**A target effective hole mass among crystals of space group R3m**

The search covers 12 crystals of space group R3m for an effective hole mass of 0.16 mₑ, within 0.02 mₑ. Each candidate is run separately with r2SCAN in the unnamed code. The band gap of every candidate is known from earlier calculations and listed below.

| candidate | band gap (eV) |
|---|---|
| AlGa2In2P5 | 1.3 |
| InBN2 | 1.2 |
| AlIn4As2P3 | 0.8 |
| Cs4CdAsP | 0.9 |
| Zn5Cd2Te7 | 1.4 |
| ZnS | 2.7 |
| Zn5Cd2S7 | 2.0 |
| Zn5Cd2Se7 | 1.3 |
| Al3In2As3P2 | 1.3 |
| GaIn4P5 | 0.9 |
| AlIn4N5 | 0.3 |
| Zn3HgSeS3 | 1.5 |

Since a larger band gap has mostly meant a larger effective hole mass for crystals of space group R3m in earlier results, the next candidate is picked by its band gap.

First candidate: Al3In2As3P2, with an effective hole mass of 0.27 mₑ. The result is too high. Next comes InBN2, whose band gap is smaller (1.2 eV). It gives 0.36 mₑ. Against the rule of thumb, InBN2 lands further from the target. The band gap alone does not decide the result, and the search continues. To come down, the next choice is Cs4CdAsP, whose band gap of 0.9 eV is smaller. It gives 1.35 mₑ. Moving away from the target, Cs4CdAsP shows that band gap is not the only factor. The search goes on. To come down, the next choice is AlIn4N5, whose band gap of 0.3 eV is smaller. It gives 0.13 mₑ. To go up, the next choice is AlIn4As2P3, whose band gap of 0.8 eV is larger. It gives 0.16 mₑ. The result meets the target of 0.16 mₑ, which ends the search with this crystal.